## Screening crystals of the CdI2 type by their bulk modulus

In this example we search among 12 crystals of the CdI2 type. The goal is a bulk modulus of 40.42 GPa, within 6.00 GPa. We run PBEsol calculations in VASP, one candidate after another.

For each candidate, the volume per atom has been calculated before. These values are collected below.

| candidate | volume per atom (Å³) |
|---|---|
| Nb2Ge | 17.8 |
| NaGe2 | 23.2 |
| PdTe2 | 23.9 |
| Ga2Cu | 14.7 |
| In2Cu | 20.1 |
| Ag2F | 14.3 |
| NbTe2 | 25.4 |
| Ta2Nb | 17.6 |
| Al2Cu | 14.4 |
| SrGe2 | 24.7 |
| SrSi2 | 22.8 |
| Ta2C | 13.6 |

For crystals of the CdI2 type, a larger volume per atom mostly goes with a lower bulk modulus. Earlier results show this. It helps us pick the next candidate.

Our first choice is SrGe2. For it we obtain 51.02 GPa. This result is too high. So we pick a crystal with a larger volume per atom. We choose NbTe2, whose volume per atom is 25.4 Å³. It gives 40.65 GPa. Here we have found the crystal we were looking for. No more candidates need checking.